Screening of crystals of four elements for a target formation energy

Among 12 crystals of four elements, the one with a formation energy of -0.70 eV/atom, within 0.06 eV/atom, is sought. The formation energy is calculated for one candidate at a time with PBEsol+D3 in SIESTA.

Values of volume per atom from earlier calculations are given below for all candidates.

| candidate | structure | volume per atom (Å³) |
|---|---|---|
| GaAgTeSe | I2_12_12_1 | 26.73 |
| Al2AgAuS4 | I-4 | 20.27 |
| Mg3Zn3Se5O | R32 | 21.21 |
| GaInSbP | I-4m2 | 26.92 |
| Ca6SiSnO2 | P4/mmm | 20.63 |
| AlGa2In3N6 | Cm | 13.24 |
| In4Te2SeS | P3m1 | 31.33 |
| Sn4Te3SeS4 | P3m1 | 25.08 |
| Al3SbAsP | P3m1 | 24.02 |
| Mg3Zn3SeO5 | R32 | 12.95 |
| AlIn4SbP4 | Cm | 25.88 |
| Sb4Te2Se3S | Cm | 27.29 |

Earlier results for crystals of four elements show that those with a larger volume per atom mostly have a higher formation energy. This was used to guide the choice of candidates.

The search is started with Sb4Te2Se3S, which gives -0.23 eV/atom.

With the result above the target, Mg3Zn3Se5O is selected next for its smaller volume per atom of 21.21 Å³. This yields -0.89 eV/atom.

A linear estimate from the two most recent results points to a volume per atom of about 22.96 Å³. The nearest remaining candidate is Al3SbAsP, with 24.02 Å³, for which -0.32 eV/atom is obtained.

A volume per atom between 21.21 Å³ and 24.02 Å³ is indicated by the search rule together with the results obtained so far. Since no untried candidate has a volume per atom within these bounds, no further calculations were carried out. The closest result, -0.89 eV/atom, was obtained for Mg3Zn3Se5O.